Finding a crystal with a given longitudinal speed of sound among crystals of space group C2/m

Among 10 crystals of space group C2/m, we look for a longitudinal speed of sound of 6.04 km/s with a tolerance of 0.10 km/s. The longitudinal speed of sound of each candidate is calculated with MACE-MPA-0 in MACE 0.3.16, one at a time. Earlier calculations give the mean nearest-neighbour distance of each candidate, as listed below.

```
candidate,mean nearest-neighbour distance (Å)
Zr3Nb2O10,2.1877
HfCu2Se3,2.4605
PdPt3Si8,2.4002
MnPb2S3,2.8165
Ca2CdC3N6,1.5419
Fe4Ni3,2.4470
Ta3AlC4,2.1923
MnCoNi6,2.4882
Bi4TeSeO4,2.5358
Cs8TeSeS2,3.6056
```

For crystals of space group C2/m, earlier results give a useful rule: when the mean nearest-neighbour distance is larger, the longitudinal speed of sound is mostly lower. The choice below follows this rule.

The first candidate is Bi4TeSeO4. Its longitudinal speed of sound comes out as 3.62 km/s. To raise the result, we choose a smaller mean nearest-neighbour distance. The candidate Ca2CdC3N6 (1.5419 Å) gives 5.99 km/s. This result is within the tolerance, so this is the crystal being sought.